## Finding the crystal among films with (11-20) faces with the wanted surface energy

This search goes through 8 films with (11-20) faces looking for a surface energy of 1.536 J/m², within 0.050 J/m². We run r2SCAN in VASP 6.6.1 on one candidate at a time.

The table below collects the mean nearest-neighbour distance of each candidate, taken from earlier calculations.

```
candidate          crystal structure   film  mean nearest-neighbour distance (Å)
SnPb2Te2Se(11-20)              P-3m1  8.9 Å                                 2.92
Al2PN(11-20)                     R3m  6.9 Å                                 1.96
MgZnTe2(11-20)                   R3m  4.4 Å                                 2.61
ZnSiN2(11-20)                   P3m1  4.6 Å                                 1.75
Ta2C(11-20)                CdI2 type  7.7 Å                                 2.12
B5Sb2AsP2(11-20)                 R3m  3.4 Å                                 1.95
Ca2N(11-20)                     R-3m  3.6 Å                                 2.20
CdSiTeC(11-20)                   R3m  5.8 Å                                 2.06
```

For films with (11-20) faces, past results suggest that a lower surface energy usually comes with a larger mean nearest-neighbour distance. We pick candidates with that in mind.

The first candidate is B5Sb2AsP2(11-20), and it gives 0.889 J/m².

The result is below the target, so the next pick has a smaller mean nearest-neighbour distance. That is ZnSiN2(11-20), with 1.75 Å, and it gives 1.511 J/m².

So this is the crystal we were looking for, and the search ends after two runs.